The aim is to find the strain along [11-20] under uniaxial stress at which the mean nearest-neighbour distance of AlN (wurtzite) reaches 1.893 Å within 0.001 Å. Each run uses SevenNet-l3i5 in SevenNet 0.13.0. Only the settings -4.5, -3, -1.5 and 0 % are available for calculation.

The search starts at 0 %, which gives 1.901 Å.

The last result was too high. The relevant physical fact is that stretching a crystal usually moves its atoms apart. Accordingly, -1.5 % was chosen next. This run gave 1.893 Å.

The deviation from 1.893 Å is within the tolerance. In total, the search took two runs.